## A crystal with the target transverse speed of sound among crystals of 5 elements

I looked for a crystal among 14 crystals of 5 elements with a transverse speed of sound of 2.584 km/s, within 0.070 km/s, calculating the transverse speed of sound for one candidate at a time with PBEsol in the unnamed code.

The table below gives the volume per atom of every candidate, taken from earlier calculations.

```
candidate      structure  volume per atom (Å³)
Al4Ga2Sb3AsP2         Pm                 24.83
Ba2Na4SrCaBi4       C2/m                 32.94
Sr2Al3Ge3PbH3         R3                 18.82
Ti2Al2NiCu2Pt      P-4m2                 13.44
YCd2BiBr2O4           Pm                 21.03
Sr2CaGa3Si3H3         R3                 17.54
KNaAlGaTe4          I222                 29.45
Al2In4SbAs4P          P1                 26.73
AlGa5As3P2N           Pm                 19.69
Ba2Fe2Se2OF2      I4/mmm                 18.30
Mg2GeSnAs3P           P1                 25.34
Mg2GeSnAs2P2          C2                 24.64
AlGa3Cd4As4S4        R3m                 23.56
Zn2AlGa2InO8        C2/m                 10.71
```

Earlier results for crystals of 5 elements show that those with a larger volume per atom mostly have a lower transverse speed of sound. I used this to guide the choice of the next candidate.

1. For the first candidate, Al2In4SbAs4P, the calculation gives 2.423 km/s.
2. Since the result falls short of the target, the next candidate has a smaller volume per atom. I took Mg2GeSnAs3P (25.34 Å³) and obtained 2.440 km/s.
3. Drawing a straight line through the two most recent results gives a volume per atom of roughly 13.57 Å³. I therefore calculated Ti2Al2NiCu2Pt (13.44 Å³), the nearest candidate left, and obtained 2.582 km/s.

The search therefore ends here, with this crystal as the one sought.